Crystals that contain boron screened for a target volume per atom

Out of 12 crystals that contain boron, one with a volume per atom of 8.73 Å³ is wanted, within 0.40 Å³. The volume per atom of each candidate is calculated separately, with rev-vdW-DF2 in VASP.

Below is a table of the candidates and their known mean atomic mass.

```
candidate   structure  mean atomic mass (u)
B3SbN4           Pmm2                  26.3
MgB2H8          P-3m1                   4.9
InB3N4             Pm                  25.4
BP           wurtzite                  20.9
BAs              P3m1                  42.9
AlBP2            P3m1                  24.9
B2SbN3           Amm2                  30.9
InB5P2N4           Cm                  23.9
InB5As6          Amm2                  51.5
AlBAs2           Pmm2                  46.9
ScB5As6          Amm2                  45.7
Al4B2Sb3N3       P3m1                  44.7
```

Since earlier results for crystals that contain boron mostly pair a higher mean atomic mass with a larger volume per atom, the mean atomic mass of each candidate serves as a guide to its volume per atom.

The first candidate is InB5As6, and its volume per atom comes out at 19.84 Å³. The result is above the target. We therefore move to a crystal with a lower mean atomic mass, namely MgB2H8 (4.9 u), which gives 9.06 Å³. With this result, the search for a crystal near 8.73 Å³ is complete.